This search aimed to find, among 12 crystals that contain mercury, one whose minimum direct gap came within 0.08 eV of 1.74 eV. Each candidate was calculated in turn with r2SCAN+D4 using VASP. The structures used here had previously been relaxed with PBE.

The table below gives the mean atomic mass of every candidate, which was known beforehand.

| candidate | mean atomic mass (u) |
|---|---|
| CuAgHgI4 (P222) | 125.66 |
| AlInHgTe2Se2 (C2) | 107.93 |
| ZnHgC2O6 (R-3) | 38.60 |
| CdHgC2O6 (R-3) | 43.30 |
| BeCd2HgTe4 (Pm) | 118.10 |
| CdHg5S6 (C2) | 108.98 |
| Cd2HgTe3 (I-4m2) | 134.70 |
| Zn4HgTeSe4 (Imm2) | 90.56 |
| CdHg5Se6 (C2) | 132.43 |
| HgTe (P3_221) | 164.09 |
| CdHg5Te6 (C2) | 156.75 |
| GaHgO2 (Cmmm) | 75.58 |

Earlier results for crystals that contain mercury showed that those with a higher mean atomic mass mostly had a smaller minimum direct gap, and this guided the choice of candidates.

First, CdHg5Se6 was calculated, with a result of 1.08 eV.

This was too low, so a crystal with a lower mean atomic mass was tried next: AlInHgTe2Se2, with a mean atomic mass of 107.93 u. It gave 1.15 eV.

The value fell short of the target, and Zn4HgTeSe4, whose mean atomic mass of 90.56 u was lower, was calculated next. It gave 0.80 eV.

With Zn4HgTeSe4, the value moved further from the target, against expectation. This indicated that other factors besides the mean atomic mass played a part, and the search continued. To bring the value up, the search moved to a lower mean atomic mass: ZnHgC2O6, with 38.60 u, gave 2.78 eV.

From the last two results, a straight line suggested a mean atomic mass of about 65.89 u. Among those left, GaHgO2 was nearest at 75.58 u, and its result was 1.69 eV.

It was thus the crystal the search had aimed at, and no further candidates were examined.